# Screening crystals that contain zinc for a target band gap

The aim of this search is to find which of 15 crystals that contain zinc has a band gap of 0.57 eV, within 0.10 eV. The band gap is calculated for one candidate at a time with PBE in VASP 6.6.1. Earlier calculations provide the formation energy for every candidate, as set out in the following table.

| candidate | structure | formation energy (eV/atom) |
|---|---|---|
| ZnCd3S4 | Amm2 | -0.658 |
| Zn3Cd2PbSe6 | Cm | -0.587 |
| Mg5ZnSi2O10 | C2/m | -2.602 |
| ZnNiO2 | R-3m | -0.936 |
| ZnAl4CdO8 | C2/m | -2.364 |
| MgZn3SeS3 | R3m | -0.920 |
| HfZn2 | cubic Laves | -0.198 |
| Zn3CdTe4 | Amm2 | -0.449 |
| ZnAg2GeS4 | I-42m | -0.356 |
| ZnSe | rock salt | -0.400 |
| Zn2AlGa2InO8 | Cm | -1.865 |
| Zn2CdCoO4 | Pm | -1.105 |
| ZrVZn | Imma | -0.099 |
| Zn2Hg2Te3Se | Pmm2 | -0.323 |
| MgZn | P6_3/mmc | -0.076 |

Among crystals that contain zinc, earlier results indicate that a higher formation energy mostly goes with a smaller band gap. The selection of candidates is guided accordingly.

1. The first candidate is Zn2Hg2Te3Se, whose band gap comes out as 0.00 eV.
2. The last result is too low, so a crystal with a lower formation energy was taken next: MgZn3SeS3, with a formation energy of -0.920 eV/atom. It gave 1.58 eV.
3. A straight line through the last two results places the target at a formation energy of about -0.538 eV/atom. Of the remaining candidates, Zn3Cd2PbSe6 comes nearest, at -0.587 eV/atom, and it gave 1.23 eV.
4. The result lies above the target. Accordingly, ZnAg2GeS4 was selected, whose formation energy of -0.356 eV/atom is higher. Its calculation yielded 0.49 eV.

ZnAg2GeS4, with a result of 0.49 eV, fulfils the target, and the search is complete.